Which of 10 crystals that contain indium has a longitudinal speed of sound of 6.12 km/s, within 0.10 km/s? To find out, we calculate the longitudinal speed of sound with PET-MAD-S 1.6 in UPET 0.3.1, one candidate at a time.

The table below collects the mean nearest-neighbour distance of each candidate, taken from earlier calculations.

| candidate | structure | mean nearest-neighbour distance (Å) |
|---|---|---|
| Al2In3Sb3As2 | R3m | 2.63 |
| InSbAsP | Pmm2 | 2.64 |
| VInS2O2 | Cmmm | 2.06 |
| InB2P3 | R3 | 2.07 |
| Ga5InN6 | P4/mmm | 2.07 |
| InCuAgSn | Pm | 2.72 |
| Ga3In2BSb6 | P3m1 | 2.60 |
| Al2Ga2InP5 | R3m | 2.38 |
| In2Ag2TeS3 | C2 | 2.54 |
| In3As2P | Cmc2_1 | 2.59 |

Among crystals that contain indium, a larger mean nearest-neighbour distance has mostly gone together with a lower longitudinal speed of sound in earlier results. That helps decide which candidate to try.

The first candidate is In2Ag2TeS3, with a longitudinal speed of sound of 3.53 km/s.

The value lies below the target. A crystal with a smaller mean nearest-neighbour distance should help, so InB2P3 (2.07 Å) is next, giving 6.51 km/s.

The value lies above the target. A crystal with a larger mean nearest-neighbour distance should help, so Al2Ga2InP5 (2.38 Å) is next, giving 6.11 km/s.

This is the crystal we were looking for.